**Finding the biaxial strain in the (001) plane at which CsI (rock salt) reaches a given volume per atom**

The question is at which biaxial strain in the (001) plane the volume per atom of CsI (rock salt) reaches 57.4 Å³, within 0.3 Å³. I answered it with PBEsol calculations in VASP 6.6.1. The available settings for runs are -3, -1.5, 0, +1.5 and +3 %, and no others.

Starting at +3 % gives 58.9 Å³. The value so far is too high. Since stretching a crystal usually gives it more volume, the next run was +1.5 %, which gave 57.4 Å³. The result is within the tolerance. The search is finished after two runs.